Biaxial strain in the (10-10) plane and the volume per atom of Ba3SrTa2O9 (P6_3/mmc)

This section determines the biaxial strain in the (10-10) plane at which the volume per atom of Ba3SrTa2O9 (P6_3/mmc) reaches 16.71 Å³, within 0.02 Å³, using r2SCAN calculations in VASP 6.6.1. Runs can be carried out at -2.4, -1.6, -0.8 and 0 %, and at no other setting.

The first run, at -1.6 %, gives 16.36 Å³.
It is known that stretching a crystal usually gives it more volume. As the result so far is too low, the search moves to 0 %, where the value is 16.70 Å³.
With the result inside the tolerance, the search is complete after two runs.